A search over share of Sc replaced by Y for a target density in ScN (rock salt)

At which share of Sc replaced by Y does ScN (rock salt) reach a density of 5.3 g/cm³, within 0.1 g/cm³? We determine this by PBEsol calculations with VASP. In this protocol, the allowed settings are fixed to 0, 25, 50, 75 and 100 %. Intermediate settings cannot be run.

We start at 100 % and obtain 6.0 g/cm³. Because the opening run was made at an extreme setting and already gave a value that is too high, the search can only move in one direction. We continue with 75 %, which yields 5.6 g/cm³. A straight line through the last two runs reaches the target at about 56 %. The nearest available setting is 50 %, which gives 5.2 g/cm³. That is close enough to the target, and no further run is needed.